We want the volume per atom of NiPd2IrGe2 (P-4m2) to be 14.952 Å³, give or take 0.005 Å³. The setting we change is the strain along [001] under uniaxial stress. Each run is a PBE calculation in GPAW. The calculations can be done at -1.6, -0.8, 0, +0.8 and +1.6 %. No other settings are available.

We start at -0.8 %. The result is 14.867 Å³. With the value too low, we look to what we know: stretching a crystal usually gives it more volume. This points to 0 %, which gives 14.893 Å³. The linear estimate from the last two runs is about +1.82 %. The nearest setting is +1.6 %. There we get 14.950 Å³. Good, that is within the tolerance. No more runs are needed.